## The band gap of crystals that contain magnesium and the selection of a candidate

The question here is which of 9 crystals that contain magnesium has a band gap of 1.697 eV, within 0.100 eV. The band gap is calculated for one candidate at a time with r2SCAN+D3(BJ) in GPAW 26.7.0. Prior to the calculations reported here, each structure was relaxed with PBEsol. Listed below is the mean atomic mass of each candidate, which is already known.

| candidate | structure | mean atomic mass (u) |
|---|---|---|
| MgPbSeC | R3m | 80.6 |
| MgSiN2 | I-42d | 20.1 |
| Mg5TeSe4 | Imm2 | 56.5 |
| MgBeCdS3 | P3m1 | 40.3 |
| Mg4SiSnO8 | F-43m | 26.6 |
| SrMg2As2 | P-3m1 | 57.2 |
| MgZnHgS3 | P3m1 | 64.4 |
| Mg3SeS2 | I-4m2 | 36.0 |
| SrMg2Bi2 | P-3m1 | 110.8 |

For crystals that contain magnesium, earlier results indicate that a higher mean atomic mass usually comes with a smaller band gap. The search uses this as a guide.

First, MgZnHgS3 is calculated, giving a band gap of 1.422 eV. Next comes Mg5TeSe4, chosen for its lower mean atomic mass of 56.5 u because the last result was too low, and it yields 2.611 eV. Drawing a straight line through the last two results places the target near a mean atomic mass of 62.6 u. The closest remaining candidate is SrMg2As2, with 57.2 u, which yields 1.718 eV. Since the result is close enough to the target of 1.697 eV, this is the crystal sought, found after three runs.